A target effective hole mass among crystals that contain zirconium

The aim is to find, among 13 crystals that contain zirconium, one with an effective hole mass of 2.045 mₑ to within 0.100 mₑ. Each candidate was calculated in turn with mBJ in VASP. Relaxation of the structures had been done with PBEsol ahead of these runs. For each candidate, the band gap from earlier calculations is as follows:

| candidate | band gap (eV) |
|---|---|
| SrZrAl2O6 (I-42m) | 3.88 |
| ZrSiO4 (Cmmm) | 2.67 |
| ZrHfSiGeO8 (I-4m2) | 5.97 |
| Zr2GeSnO8 (I-42m) | 3.89 |
| Sr3ZrTi2O9 (P-3m1) | 3.24 |
| Zr2TiSnPb4O12 (I4mm) | 3.30 |
| ZrSiGeN4 (Cm) | 1.17 |
| BaZrAl2O6 (P4/mmm) | 2.49 |
| ZrPtGe (half-Heusler) | 1.37 |
| ZrO2 (I4_1/amd) | 4.91 |
| ZrHfTiPb3O9 (P3m1) | 3.36 |
| ZrHfGeSnO8 (Pm) | 3.66 |
| Zr4Zn3SnO12 (Im-3) | 3.87 |

Going by earlier results for crystals that contain zirconium, candidates with a larger band gap should mostly have a larger effective hole mass, so the choice is made on that basis.

1. We began with ZrSiGeN4, which gives 0.871 mₑ.
2. Since the value falls short, we chose ZrSiO4, with a larger band gap of 2.67 eV, and obtained 2.031 mₑ.

This crystal matches the target of 2.045 mₑ, and the search stops.